Among 13 crystals of space group P-6m2, we look for an elastic constant C44 of 28 GPa. Anything within 5 GPa will do. The elastic constant C44 comes from PET-OMat-S calculations in UPET, done for one candidate after another.

Each candidate's mean nearest-neighbour distance is known from earlier calculations. The table lists them.

```
candidate   mean nearest-neighbour distance (Å)
VMoB4                                      1.91
Ag3Rh                                      2.84
SrLiAs                                     2.81
Na6SiTe                                    2.97
LiMgCo12P8                                 2.27
TaNb4C2N3                                  2.25
CdNi2Ag2Ge                                 2.61
Cu7Rh                                      2.39
ZrNb4C2N3                                  2.25
AgAu2Sb                                    2.80
Hf2NCl                                     2.42
MgHfHg6                                    3.04
Mn4AlInC2                                  2.16
```

Among crystals of space group P-6m2, a larger mean nearest-neighbour distance mostly goes with a lower elastic constant C44. This guides our choice. We start with MgHfHg6. The result is 13 GPa. Since the value is too low, a crystal with a smaller mean nearest-neighbour distance is chosen next. This is Na6SiTe, with 2.97 Å, and it gives 6 GPa. Against expectation, Na6SiTe moved us away from the target. The mean nearest-neighbour distance does not settle everything. We continue the search. To bring the value up, the next candidate has a smaller mean nearest-neighbour distance: Ag3Rh (2.84 Å). The result is 27 GPa. This crystal meets the target, 28 GPa, and we stop after three runs.